In this section I look for the thickness of a film with (110) faces that brings the minimum direct gap of ZnS (zinc blende) to 2.550 eV, within 0.007 eV, with calculations done in GPAW at the RPBE level. Before these calculations, the structures of the crystals had been relaxed with a different method, PBE. Only the settings 3.8, 5.8, 7.7 and 9.6 Å were available for the runs.

At 5.8 Å, the first calculation gives 2.566 eV.

This value is higher than the target, and to find out which way to go a second run was made at 9.6 Å, which gives 2.477 eV.

Because the target falls between the values at 5.8 Å and 9.6 Å, I ran the next calculation at 7.7 Å, in between, and obtained 2.548 eV.

As this falls within the allowed deviation from 2.550 eV, the search stopped here, having taken three runs in total.